Which of 17 crystals of space group Amm2 has a density of 3.520 g/cm³, within 0.400 g/cm³? To answer this, the candidates are calculated one at a time with HSE06 in the unnamed plane-wave code.

The candidates and their known values of mean atomic mass are shown below.

| candidate | mean atomic mass (u) |
|---|---|
| BaSrCu2Ge6 | 78.78 |
| W2Si3Ge | 87.43 |
| BaNb6O16 | 41.34 |
| Ti2TaPd3Ge3 | 90.43 |
| Ta5Mo3N8 | 81.54 |
| NiCu2Sn | 76.12 |
| Nb6PbS16 | 55.55 |
| Hf3Nb3B4 | 85.74 |
| Ta2Co4Si3Ge | 75.45 |
| Ti2Al5Ag | 42.31 |
| YBi3Se2O4 | 93.78 |
| Ta5Nb3N8 | 80.97 |
| Nb6PbO16 | 44.37 |
| Zr3Ta5N8 | 80.65 |
| Cu2AuSn | 110.69 |
| W2SiGe3 | 102.28 |
| Sc3AlN4 | 27.23 |

The choice is guided by earlier results. For crystals of space group Amm2, those with a higher mean atomic mass mostly show a higher density. W2SiGe3 is the first candidate. Its density is 11.679 g/cm³. Since this is too high, Ti2Al5Ag is chosen next. Its mean atomic mass, 42.31 u, is lower. It gives 4.407 g/cm³. By a linear estimate, the target needs a mean atomic mass of about 35.00 u. Among the remaining crystals, BaNb6O16 is closest (41.34 u). It gives 5.262 g/cm³. Against the rule of thumb, BaNb6O16 moved the result away from the target. So the mean atomic mass is only a rough guide. The search goes on. Since the result exceeds the target, I choose Sc3AlN4, with a lower mean atomic mass of 27.23 u. It yields 3.282 g/cm³. This crystal is the one sought. The search took four runs.